**Finding the pressure that gives ZrSe2 (CdI2 type) a chosen volume per atom**

We want to know at which pressure the volume per atom of ZrSe2 (CdI2 type) comes to 23.53 Å³, allowing a deviation of 0.09 Å³. Calculations with PBE+D3(BJ) in the unnamed code give the answer. You may choose only among -1, 0, 0.3, 0.7, 1.5, 3, 5, 7.5 and 10 GPa, since no other settings can be run.

The first run, at 5 GPa, gives 21.93 Å³. We know that pressure lowers the volume per atom. With the current value too low, this points to 1.5 GPa as the next setting, which gives 23.37 Å³. Since the last step fell short of the target, we go on to 0.7 GPa. The result is 23.81 Å³. No available setting meets the tolerance. The neighbouring settings 0.7 GPa and 1.5 GPa give results on either side of 23.53 Å³, and of these 1.5 GPa comes closest with 23.37 Å³. Interpolating linearly between them, the target would be reached at about 1.21 GPa.